Maximum atomic spin moment screening across crystals that contain manganese

Among 10 crystals that contain manganese, I searched for a maximum atomic spin moment of 3.75 μB within 0.10 μB, running LDA in SIESTA for one candidate at a time.

Known densities of states near the Fermi level from earlier calculations, per candidate:

```
candidate	structure	DOS within 0.2 eV of the Fermi level (states/eV per atom)
MnCr3Te4	P2/m	0.746
Mn2FeNi3	Cmmm	1.374
MnNi3	P-6m2	1.656
Mn6AlSnC2	P4/mmm	0.765
Mn6GaSnC2	P4/mmm	0.788
MnNi2Pd	R3m	1.577
Mn2Fe4CoNi	R3m	1.528
Mn6NiPt	P4/mmm	1.361
RbMnTe2	I-4m2	0.430
Mn6InSnC2	P4/mmm	0.787
```

Previous results for crystals that contain manganese say that a higher density of states near the Fermi level mostly means a smaller maximum atomic spin moment, at least within this group. The search relies on that.

The calculated maximum atomic spin moment of Mn6NiPt, the first candidate, is 0.44 μB. Below target, so the next candidate has a lower density of states near the Fermi level: RbMnTe2 at 0.430 states/eV per atom. It gives 3.93 μB. Too high, so next a crystal with a higher density of states near the Fermi level: MnCr3Te4 (0.746 states/eV per atom), which gives 3.48 μB. Nothing found. Going by the data collected and the rule the search follows, the window for density of states near the Fermi level is 0.430 states/eV per atom to 0.746 states/eV per atom, and no remaining candidate sits inside it. The nearest value came from RbMnTe2: 3.93 μB.